The biaxial strain in the (0001) plane giving a mean nearest-neighbour distance of 2.013 Å ± 0.001 Å for Al2PN (R3m) is sought. Runs are made with PBEsol in VASP. Runs are possible only at the following settings: -2.4, -1.2, 0, +1.2 and +2.4 %.

Run 1, at 0 %: 2.027 Å.

The value so far is too high. Since stretching a crystal usually moves its atoms apart, the next setting was taken on the side this indicates: -2.4 %, which gave 2.013 Å.

The result lies within the tolerance of the target, so the search was ended after two runs.